### MgAlGaO4 (Imma): setting the band gap by means of the strain along [100] under uniaxial stress

Which strain along [100] under uniaxial stress brings the band gap of MgAlGaO4 (Imma) to 3.989 eV, within 0.004 eV, was established by successive PBEsol calculations with VASP. Calculations are available only at -2.4, -1.6, -0.8 and 0 %, so the search is confined to these settings.

The value obtained at 0 %, the starting point, is 3.897 eV.

With the first run placed at one end of the range of settings and its result too low, the remaining candidates all lay on one side, and the following run, at -1.6 %, gave 3.988 eV.

That result falls within the tolerance, which brought the search to an end.